The question considered here is at which biaxial strain in the (0001) plane the density of PtMo (WC type) reaches 16.31 g/cm³, to within 0.03 g/cm³. It is answered by calculations with PBEsol in VASP 6.6.1. Calculations can be performed only at the following settings: -3, -2, -1 and 0 %.

The search begins at 0 %, where the value obtained is 16.12 g/cm³. At this stage the result is too low. It is known that stretching a crystal usually lowers its density, and the search therefore moves to −2 %, where the value is 16.54 g/cm³.

On a linear estimate from the preceding two runs, the target should be met near −0.9 %. The next run is at −1 %, the nearest setting available, and gives 16.33 g/cm³. With 16.33 g/cm³ at −1 %, the target is met after three runs.